**Reaching a chosen band gap in WMoS4 (single layer) by adjusting the strain along a shortest lattice vector under uniaxial stress**

At which strain along a shortest lattice vector under uniaxial stress does WMoS4 (single layer) attain a band gap of 1.622 eV, within 0.010 eV? PBEsol calculations in CP2K address this. Within this study, simulations are restricted to 0, +0.8, +1.6 and +3.2 %.

Initially, at 0 %, the value is 1.822 eV. Starting from the outermost setting produced a result that was too high. This leaves one side of the range, and +0.8 % is tried next, giving 1.792 eV. The last step went the right way but not far enough, so +1.6 % is next. It gives 1.759 eV. Since the previous step did not go far enough, +3.2 % is tried and returns 1.626 eV. Agreement with the target of 1.622 eV is within the tolerance, which concludes the search after four runs.